Candidates: 13 crystals of space group R3. Wanted: a minimum optical phonon frequency of 85.0 cm⁻¹, tolerance 4.0 cm⁻¹. The minimum optical phonon frequency is computed candidate by candidate with SevenNet-0 in SevenNet 0.13.0. The following table gives the bulk modulus of each candidate. All values come from earlier calculations.

| candidate | bulk modulus (GPa) |
|---|---|
| AlGa2InS6 | 73.5 |
| ZnHgSn2O6 | 120.2 |
| Li2NbVO6 | 88.0 |
| ScAl2RuO6 | 176.3 |
| ScAlInBiO6 | 118.2 |
| Ti2MnSnO6 | 120.1 |
| NaNb2AgO6 | 106.9 |
| CaZn5O6 | 112.7 |
| Sc2FeRuO6 | 146.7 |
| Y2ScBiO6 | 134.8 |
| Ni3SO6 | 173.8 |
| ZnSnBi2O6 | 83.8 |
| TiAl2BiO6 | 152.2 |

Known trend for crystals of space group R3: bulk modulus and minimum optical phonon frequency mostly rise together. The choice of candidates follows this.

1. First: Li2NbVO6. Result: 127.3 cm⁻¹.
2. The result is above the target. AlGa2InS6 has a lower bulk modulus (73.5 GPa) and is tried next. It gives 48.7 cm⁻¹.
3. The two latest results on a straight line point to a bulk modulus near 80.2 GPa. Of the remaining crystals, ZnSnBi2O6 is closest, with 83.8 GPa. It gives 80.3 cm⁻¹.

No crystal found. Expected bulk modulus: between 83.8 GPa and 88.0 GPa, going by the results and the rule used to guide the search. No candidate left to try lies in that interval. Best result was ZnSnBi2O6, with 80.3 cm⁻¹.